Screening crystals of two elements for a given band gap

Target: a band gap of 3.248 eV, within 0.300 eV. Candidates: 12 crystals of two elements. Method: mBJ in VASP 6.6.1, one candidate per run. The geometries had been relaxed with r2SCAN before the present calculations. The following table gives the mean atomic mass of each candidate, known before the search.

```
candidate,structure,mean atomic mass (u)
SiO2,C2/c,20.03
Y2O3,Ia-3,45.16
ZnTe,zinc blende,96.49
PbTe,NiAs type,167.40
MgSe,NiAs type,51.64
WO3,Cmcm,57.96
K2S,antifluorite,36.75
HgS,wurtzite,116.33
Ru2Ge3,P-4c2,84.01
Ta2O5,Cmmm,63.13
SiO2,rutile,20.03
Cs2Se3,Cmc2_1,100.55
```

For crystals of two elements, earlier results link a higher mean atomic mass to a smaller band gap in most cases. Candidates are chosen with this in mind. For PbTe, the first candidate, the band gap is 0.526 eV. Below target, so the next candidate is HgS, with a lower mean atomic mass of 116.33 u. It gives 0.710 eV. The value is too low. The candidate Ru2Ge3 has a lower mean atomic mass, 84.01 u, and its result is 0.330 eV. Ru2Ge3 moved the value away from the target. The mean atomic mass is therefore not the only factor, and the search continues. Since the value is below the target, the search moves to a lower mean atomic mass. K2S, at 36.75 u, yields 4.981 eV. A straight line through the two latest results gives a mean atomic mass of about 54.36 u. MgSe comes nearest with 51.64 u, and its result is 3.396 eV. This crystal is the one sought, and the search stops after five runs.